Calculations with PBE in CP2K 2026.2 were run on one candidate at a time to find which of 15 crystals of space group C2/m had a density of 5.8 g/cm³, within 0.2 g/cm³. For each candidate, the mean atomic mass was known beforehand:

```
candidate	mean atomic mass (u)
MgHf4Al6Au	91.4
Ca2Mn3O8	28.7
IrTe2	149.1
MoP2	52.6
In4GeO8	50.8
Al4Cu3	42.7
Sr6ZnRu2O12	46.9
La4B2N5	58.8
HfNb2C3	66.7
Cs2LaYZn2Te6	115.8
Ti2FeSe2S2	53.4
Nb2V2WMo	94.6
TiNbAl6	37.8
Lu2C2O7	44.2
TaNb5N6	60.8
```

Among crystals of space group C2/m, a higher mean atomic mass had mostly gone with a higher density in earlier results, and the choice was guided by this.

The first candidate was Ca2Mn3O8, with a density of 4.0 g/cm³. The result was below the target, so the next candidate had a higher mean atomic mass. This was La4B2N5 (58.8 u), which gave 6.4 g/cm³. The last two results, joined by a straight line, suggested a mean atomic mass of about 51.3 u. The next run was therefore for In4GeO8, at 50.8 u, and gave 5.9 g/cm³. This crystal was accepted as the one sought, which ended the search.